# Finding the pressure at which HfZn2SnO6 (R3) reaches a target lattice parameter a

The question addressed here is the pressure needed for the lattice parameter a of HfZn2SnO6 (R3) to reach 5.28 Å within 0.01 Å. It is answered by PBEsol calculations run in GPAW. Calculations are available only at 0, 4, 8 and 16 GPa.

Beginning at 8 GPa, the calculation returns 5.22 Å. It is known that pressure usually shortens the lattice parameters. Given a result that is too low, the search continued with 4 GPa, which gave 5.24 Å.

A linear estimate from the last two runs places the target near -4.0 GPa. The closest setting that can be used is 0 GPa, and it yields 5.27 Å. This satisfies the tolerance around the target 5.28 Å, and the search concludes after three runs.